To find which of 15 crystals that contain gadolinium has a formation energy of -2.27 eV/atom within 0.10 eV/atom, I calculated the formation energy for one candidate at a time with PBEsol in the unnamed code. The mean nearest-neighbour distance of every candidate is available from previous calculations, listed below.

| candidate | structure | mean nearest-neighbour distance (Å) |
|---|---|---|
| Gd2O3 | R-3c | 2.2624 |
| GdCo5 | P6/mmm | 2.4691 |
| GdCo3Ni2 | Cmmm | 2.4407 |
| GdNi5 | P6/mmm | 2.4620 |
| Gd3YSc4O12 | Pm | 2.1125 |
| GdYN2 | P-6m2 | 2.3169 |
| Gd2GaAu2Bi | P-6m2 | 2.8510 |
| GdAl2GaO6 | Cm | 1.8598 |
| Gd2GaAu2P | P-6m2 | 2.7018 |
| ThGd | CsCl type | 3.4027 |
| LaGdY10 | Cm | 3.4907 |
| La3Gd3Ga2O10 | Fmm2 | 2.1553 |
| Gd2BiO2 | I4/mmm | 2.5016 |
| GdGa3O6 | C2/m | 1.9036 |
| Gd4BiSbS4 | P4/mmm | 2.8509 |

A rule of thumb from earlier work on crystals that contain gadolinium: where the mean nearest-neighbour distance is larger, the formation energy is mostly higher. This guides the choice here. For GdCo5, the first one tried, the formation energy is -0.06 eV/atom. To bring the value down, the next candidate needs a smaller mean nearest-neighbour distance. That is GdAl2GaO6, with 1.8598 Å, which gives -2.69 eV/atom. Drawing a straight line through the last two points, the target sits near a mean nearest-neighbour distance of 1.9571 Å. The closest remaining crystal is GdGa3O6, at 1.9036 Å, which gives -2.25 eV/atom. So this crystal is the one, found after three runs.